## Searching crystals that contain silicon for a target effective hole mass

Below, 11 crystals that contain silicon are examined one at a time until one has an effective hole mass within 0.060 mₑ of 1.769 mₑ. Each effective hole mass is calculated with r2SCAN in the unnamed code.

Earlier calculations provide the band gap for all candidates. They are collected here.

```
candidate,structure,band gap (eV)
CdCu2SiSe2S2,Fmm2,1.1
Si3SnO8,C2/m,4.3
Si4Se7S,C2,2.9
HfSiSn2O8,Pm,2.7
MgCu2SiS4,I-42m,2.1
Si2SnC,Pmn2_1,0.5
Si3GeO8,Immm,4.9
Si7Ge2Sn,Cm,0.4
SiGe6O8,F-43m,2.8
SiSn2N4,P2_1/m,1.5
MgAu2SiSe3S,Cm,0.7
```

The choice is guided by what earlier results show for crystals that contain silicon: where the band gap is larger, the effective hole mass is mostly larger as well.

We start with SiGe6O8. Its effective hole mass is 3.426 mₑ. The result lies above the target, so the search moves to a smaller band gap. Si7Ge2Sn, at 0.4 eV, gives 0.197 mₑ. A linear estimate from the last two results points to a band gap of about 1.6 eV. The closest candidate left is SiSn2N4, at 1.5 eV. It gives 1.653 mₑ. Too low. Moving to a larger band gap, the search takes MgCu2SiS4, at 2.1 eV, which returns 0.754 mₑ. The rule of thumb fails for MgCu2SiS4, whose result lies further from the target. So the band gap is not the only thing that counts. We continue the search. Since the value falls short of the target, HfSiSn2O8 was taken next because of its larger band gap of 2.7 eV. The result is 1.783 mₑ. So this is the crystal that was looked for, and no further candidates need to be checked.